A formation energy of −0.4211 eV/atom, within 0.1000 eV/atom, is sought among 12 crystals of space group R3 that contain germanium. For this purpose, the candidates are calculated individually with CP2K at the LDA level. For each candidate, the volume per atom has been obtained in earlier calculations. These values are collected in the table below.

| candidate | volume per atom (Å³) |
|---|---|
| Si7Ge | 17.714 |
| Mg2SiGeSe6 | 21.351 |
| MgZnGeSnO6 | 10.265 |
| Mg2TiGeO6 | 9.779 |
| MgTi2GeO6 | 10.606 |
| Si5Ge2SnC4 | 13.868 |
| Ge7C | 17.596 |
| Si13Ge | 19.705 |
| SiGe7 | 19.456 |
| Ge7Sn | 21.235 |
| MgZnGe2O6 | 9.577 |
| ZrSi5Ge2C4 | 13.549 |

In earlier results for crystals of space group R3 that contain germanium, the volume per atom and the formation energy mostly increase together. This relation, limited to crystals of space group R3 that contain germanium, served as a guide in the search.

For Si5Ge2SnC4, the first candidate, the formation energy is calculated to be 0.2953 eV/atom. With the result above the target, MgTi2GeO6 is selected next for its smaller volume per atom of 10.606 Å³. This yields −2.8309 eV/atom. The straight line through the latest two results reaches the target near a volume per atom of 13.120 Å³. ZrSi5Ge2C4, whose volume per atom of 13.549 Å³ is the closest of the remaining candidates, is calculated next and gives 0.0606 eV/atom. The search for a crystal with −0.4211 eV/atom was ended after three runs. The results indicate that such a crystal should have a volume per atom between 10.606 Å³ and 13.549 Å³, yet the untried candidates all lie outside this range. The closest result is that of ZrSi5Ge2C4, 0.0606 eV/atom.